The question addressed here is at which strain along [0001] under uniaxial stress the volume per atom of ZrSn3S8 (R-3m) equals 23.99 Å³ to within 0.02 Å³. Calculations with PBE in VASP are used to answer it. The available runs are restricted to the settings -3, -2, -1 and 0 %.

The initial run is made at -2 % and gives 24.14 Å³. It is known that stretching a crystal usually gives it more volume. With the present value too high, the appropriate next setting is -3 %, and it gives 24.00 Å³. With this result the target of 23.99 Å³ is met within the tolerance, and the search ends.